# Screening crystals that contain aluminium by electronic permittivity

The question here is which of 14 crystals that contain aluminium has an electronic permittivity of 3.18, within 0.20. The electronic permittivity is calculated one candidate at a time with r2SCAN in the unnamed code. The table below lists the band gap of each candidate, taken from earlier calculations.

| candidate | structure | band gap (eV) |
|---|---|---|
| Al2O3 | C2/m | 5.6 |
| LiAlS2 | P6_3/mmc | 2.4 |
| Zn2AlInO5 | P6_3/mmc | 2.1 |
| Al3GaIn2N6 | P31m | 2.0 |
| Sc3AlGaInN6 | Cm | 1.7 |
| NbAl2SbO8 | Cm | 3.8 |
| Al5GaAs3P3 | P3m1 | 1.7 |
| Al11InO17 | P6_3/mmc | 4.1 |
| AlGa3Hg2Se4 | Cm | 1.8 |
| CaMgAlAgS4 | I-4 | 2.7 |
| Al4SeC2S | I-4 | 1.9 |
| Al5InAs6 | P31m | 1.9 |
| AlCuSe2 | P6_3/mmc | 1.3 |
| AlCuSe2 | I-42d | 1.5 |

For crystals that contain aluminium, previous calculations suggest that a larger band gap usually goes together with a smaller value of the electronic permittivity. The search made use of this trend.

The first calculation is for NbAl2SbO8 and gives 3.66.

The value is too high. The next choice is therefore Al11InO17, which has a larger band gap of 4.1 eV, and its result is 3.07.

The result is within the tolerance, which means this crystal is the answer, found after two runs.